**Finding among crystals of four elements a crystal with a target longitudinal speed of sound**

Using MACE-MPA-0 in MACE, we calculated the longitudinal speed of sound of one candidate at a time, looking among 12 crystals of four elements for a value of 5.61 km/s within 0.10 km/s.

Before the search, we gathered the mean nearest-neighbour distance of each candidate from earlier calculations:

```
candidate           mean nearest-neighbour distance (Å)
Ba2AlRuO6 (Fm-3m)                                 2.149
Ta4Co2WMo (P4/mmm)                                2.724
Al2BSb2As (Cm)                                    2.305
TiNi3Si3Ge (Pm)                                   2.370
GaB2AsN4 (Pm)                                     1.679
Zn2CdTeS2 (Imm2)                                  2.465
Hf2Ti3C2N3 (Imm2)                                 2.165
Hf2TiRuO8 (C222)                                  2.007
AlRuBi2O6 (R-3)                                   2.044
Si6GeSnC6 (R3m)                                   1.952
TaNb3N4O4 (Cm)                                    1.962
Sn4Pb2Se5S (Cm)                                   2.998
```

Earlier data on crystals of four elements showed a larger mean nearest-neighbour distance mostly paired with a lower longitudinal speed of sound. The next candidate was chosen with this in mind.

We began with AlRuBi2O6 and obtained 4.46 km/s. Since the value was below the target, the search moved to a smaller mean nearest-neighbour distance with Si6GeSnC6, at 1.952 Å, which gave 8.04 km/s. From the last two results, a linear estimate gave a mean nearest-neighbour distance of about 2.014 Å. Of those not yet calculated, Hf2TiRuO8 was nearest at 2.007 Å. It gave 5.76 km/s. The search was closed after three runs. Based on what had been computed and on the rule that steered the choice of candidates, a mean nearest-neighbour distance between 2.007 Å and 2.044 Å was expected for the wanted crystal. No untried candidate fell between those bounds. The result nearest to the goal was 5.76 km/s, obtained for Hf2TiRuO8.